### Which biaxial strain in the (001) plane gives the target density for ZrTi4N5 (Immm)

The question was at which biaxial strain in the (001) plane the density of ZrTi4N5 (Immm) reached 5.64 g/cm³, within 0.01 g/cm³. I answered it with calculations using r2SCAN in VASP. Only the settings -1, 0, +1 and +2 % were available for runs, so I could not check anything in between.

My first run was at 0 %. It gave 5.80 g/cm³. Since stretching a crystal usually lowers its density and the current value was too high, the next run went to +2 %. That run gave 5.65 g/cm³. With that run inside the tolerance, the search was complete after two runs.